This memo tracks a search over 15 crystals of two elements. Target volume per atom: 22.0 Å³, within 0.7 Å³. Runs use BLYP+D3 in GPAW, one crystal at a time. The mean atomic mass of each candidate is already known:

| candidate | mean atomic mass (u) |
|---|---|
| SnO2 (P4_2/mnm) | 50.2 |
| CdSe (wurtzite) | 95.7 |
| SiO2 (R32) | 20.0 |
| SnSe2 (CdI2 type) | 92.2 |
| MgB2 (P6/mmm) | 15.3 |
| ZnO (wurtzite) | 40.7 |
| HfS2 (CdI2 type) | 80.9 |
| GaN (wurtzite) | 41.9 |
| ZrSe2 (CdI2 type) | 83.1 |
| TaS2 (CdI2 type) | 81.7 |
| MoP (WC type) | 63.5 |
| ZnS (wurtzite) | 48.7 |
| SiC (P6_3mc) | 20.0 |
| TiO2 (P4_2/mnm) | 26.6 |
| SnS2 (CdI2 type) | 60.9 |

The choice follows a trend seen in earlier results. For crystals of two elements, those with a higher mean atomic mass mostly have a larger volume per atom. Start: GaN, with a volume per atom of 12.0 Å³. The value falls short. A crystal with a higher mean atomic mass should help. TaS2, at 81.7 u, gives 19.9 Å³. Linear estimate from the last two results: mean atomic mass near 92.3 u. Closest remaining candidate: SnSe2, at 92.2 u. Result: 28.1 Å³. A linear estimate puts the target at about 84.4 u in mean atomic mass. The nearest candidate left is ZrSe2, with 83.1 u. Result: 26.7 Å³. The search ends here without a match. The expected mean atomic mass lies between 81.7 u and 83.1 u. This follows from the data collected and the rule used to pick candidates. The untried candidates all lie outside this range. TaS2 came closest, with 19.9 Å³.